### Determination of the shear strain between [110] and [001] at which CdHgS2 (P-4m2) attains a specified band gap

This entry documents a search for the shear strain between [110] and [001] at which CdHgS2 (P-4m2) attains a band gap of 0.54 eV (tolerance 0.01 eV), using r2SCAN in VASP 6.6.1. Calculations are available only at the following settings: 0, +2.25, +4.5 and +6.75 %.

At 0 %, the initial calculation yields 0.61 eV. A value that is too high at the outermost setting leaves only one direction open. This was the outcome of the first run, and the search continued with +2.25 %, which gave 0.58 eV. A linear estimate from the last two results places the target near +5.2 %. The closest setting, +4.5 %, gives 0.54 eV. This is within the tolerance, and the search ends here.